## Tuning the volume per atom of MnZnO2 (Pmc2_1) by biaxial strain in the (001) plane

At which biaxial strain in the (001) plane does the volume per atom of MnZnO2 (Pmc2_1) equal 12.700 Å³, within 0.030 Å³? PBE calculations in VASP 6.6.1 are used to answer this. Runs are available at -3, -2, -1 and 0 % and at no intermediate or further settings.

Starting at 0 %, the calculated value is 13.018 Å³. Because stretching a crystal usually gives it more volume, a value that is too high indicates which side to search. The next setting was -2 %, and the result was 12.776 Å³. A linear estimate based on the last two runs gives -2.6 %. This is rounded to the nearest available setting, -3 %, which gives 12.647 Å³. The search ends without a setting that fits. Between -3 % and -2 %, two neighbouring settings, the result passes 12.700 Å³, yet neither is close enough. The best is -3 % at 12.647 Å³. Interpolating linearly gives about -2.6 % for the target.